The aim is to find the strain along [110] under uniaxial stress at which Zr3SiO8 (P-43m) has a band gap of 4.38 eV, within 0.01 eV. Each run is an r2SCAN calculation in VASP. A run can be set up at 0, +1.2, +2.4 and +3.6 %, but not at any other setting.

The search starts at +3.6 %. The result is 4.09 eV. The result of the first run, taken at an end of the available settings, is too low. This leaves the settings on one side only. With +1.2 %, the calculation gives 4.28 eV.

A linear estimate from the last two runs points to about -0.1 %. The closest setting on offer is 0 %. It gives 4.38 eV. That meets the target within the tolerance, so the search finishes with three runs.